Using VASP 6.6.1 with PBEsol, we search for the biaxial strain in the (11-20) plane giving ScGaN2 (P3m1) a minimum direct gap of 1.75 eV, within 0.03 eV. Any run has to use one of 0, +1.5, +3 and +4.5 %.

The first run, at 0 %, gives 2.27 eV. Because the first run already sat at one end of the range and came out too high, the search can only move to one side. With +1.5 %, the result is 2.16 eV.

The step went the right way but not far enough, so we go on to +4.5 %. It gives 1.77 eV. The target of 1.75 eV is thus met within the tolerance after three runs.